We search 12 crystals of three elements for a mean nearest-neighbour distance of 2.1955 Å, with a tolerance of 0.0300 Å. Candidates are calculated one by one using SevenNet-0 in SevenNet 0.13.0. Below, the candidates are listed with their known mean atomic mass.

```
candidate	structure	mean atomic mass (u)
LaOF	R-3m	57.97
Co2Ni3Cu3	P4mm	60.57
TaNb3N4	Imm2	64.46
Al2CoIr	P4/mmm	76.28
NbAlO4	Cmmm	30.65
WSiGe	I4mm	94.85
GaBiO4	P3_121	57.12
Na4SiO4	P-1	20.45
Al3B5C	Amm2	16.33
ZrVN2	Pmmm	42.55
TaNb3S8	P2/m	59.68
Al3As2P	Imm2	43.63
```

Among crystals of three elements, a higher mean atomic mass has mostly gone with a larger mean nearest-neighbour distance in earlier results. The search uses this to choose candidates.

For TaNb3S8, the first candidate, the calculation gives 2.4013 Å.

We need a lower value and therefore a lower mean atomic mass. The next candidate, ZrVN2 (42.55 u), yields 2.1810 Å.

The search ends with this crystal, which meets the target after two runs.